We have 12 crystals of space group Pm-3m and want one with a band gap of 4.03 eV, allowing 0.20 eV. Calculations with PBEsol in Quantum ESPRESSO are made for one candidate at a time. Earlier calculations have already provided the volume per atom for all candidates. They are collected in the following table.

| candidate | volume per atom (Å³) |
|---|---|
| Na4I3Cl | 30.7 |
| Ti3TaC4 | 10.2 |
| Sn4Te3Se | 29.7 |
| Ti3AlB | 15.1 |
| Na3AgF4 | 13.4 |
| CsRb3Br4 | 41.9 |
| Hg3PbF8 | 14.8 |
| Na4H3I | 22.3 |
| Na3TeF | 20.4 |
| Mn3GaN | 10.3 |
| Mn3SnN | 11.1 |
| SrPb3S4 | 25.8 |

Earlier results for crystals of space group Pm-3m show that those with a larger volume per atom mostly have a larger band gap. We use this to guide the choice. The search opens with SrPb3S4. Its band gap is 0.30 eV. The value lies below the target. Moving to a larger volume per atom, we calculate CsRb3Br4, whose volume per atom is 41.9 Å³, and get 4.12 eV. This is the crystal we were looking for, and the search ends here after two runs.